## Locating a prescribed band gap within crystals of space group P-4m2

This section searches 14 crystals of space group P-4m2 for a band gap of 2.6 eV, with a tolerance of 0.1 eV. The calculations use HSE06 in VASP and proceed candidate by candidate.

The following table gives the formation energy of the candidates. The values come from earlier calculations.

```
candidate	formation energy (eV/atom)
Al3CuAs2S2	-0.77
MgZn3Se4	-1.00
B2PN	-0.34
SiSn3O8	-1.69
HgPbS2	-0.24
HgPbTe2	-0.22
LiIn3P2Te2	-0.53
HgPbSe2	-0.31
Be4Te3Se	-0.58
AlAgTe2	-0.47
Zn2TeSe	-0.72
B2SbP	0.05
Si3SnO8	-2.52
In3AuP2Te2	-0.30
```

Among crystals of space group P-4m2, a higher formation energy has in earlier results mostly gone together with a smaller band gap. The search draws on this tendency.

For SiSn3O8, the first candidate, the calculation yields 4.1 eV. The next candidate, Al3CuAs2S2, has a higher formation energy of -0.77 eV/atom, since the last result was too high. It gives 2.3 eV. By a linear estimate from the last two results, the target corresponds to a formation energy near -0.92 eV/atom. The closest remaining candidate is MgZn3Se4 (-1.00 eV/atom), which yields 2.6 eV. This lies within the tolerance. This crystal is the one that was sought.